## Candidate search for a specified substitution energy among point defects in crystals that contain gallium

Among 8 point defects in crystals that contain gallium, a crystal with a substitution energy of 0.8 eV, within 0.1 eV, was sought. Candidates were calculated one after another using PET-OMat-S+D3(BJ) in UPET 0.3.1. Earlier calculations had already given change in volume per atom for every candidate. These values are listed below.

\begin{tabular}{lrrr}
\hline
candidate & crystal structure & defect & change in volume (\%) \\
\hline
Ga4SnSb2Se & I-42m & As-doped, cell of 40 atoms & -1.15 \\
GaIn3TeSe3 & P3m1 & I-doped, cell of 32 atoms & 2.26 \\
Al2GaInP4 & Pm & Sn-doped, cell of 32 atoms & -0.22 \\
Y2Sc3GaN6 & P3m1 & Ba-doped, cell of 48 atoms & 2.03 \\
AlGaIn2Se3S & P3m1 & Ge-doped, cell of 32 atoms & 1.38 \\
GaInS2 & P6\_3mc & Zn-doped, cell of 32 atoms & -1.77 \\
GaIn2AsP2 & Cm & Cd-doped, cell of 36 atoms & -0.17 \\
LaGaO3 & R-3c & Si-doped, cell of 30 atoms & -2.59 \\
\hline
\end{tabular}

Candidates were picked using a trend seen in earlier results for point defects in crystals that contain gallium, where those with a larger change in volume per atom mostly showed a higher substitution energy.

For the first candidate, Sn-doped Al2GaInP4, the calculated substitution energy was 0.4 eV. The result was below the target, so the next candidate had a larger change in volume per atom. This was Cd-doped GaIn2AsP2 (-0.17 %), which gave 0.6 eV. To bring the value up toward the target, Ge-doped AlGaIn2Se3S was taken next for its larger change in volume per atom of 1.38 %. The result was 1.6 eV. The search ended without a match. Based on the results so far and the rule that guided the search, the wanted crystal was expected to have a change in volume per atom between -0.17 % and 1.38 %, but none of the untried candidates fell in that range. The closest result was that of Cd-doped GaIn2AsP2, at 0.6 eV.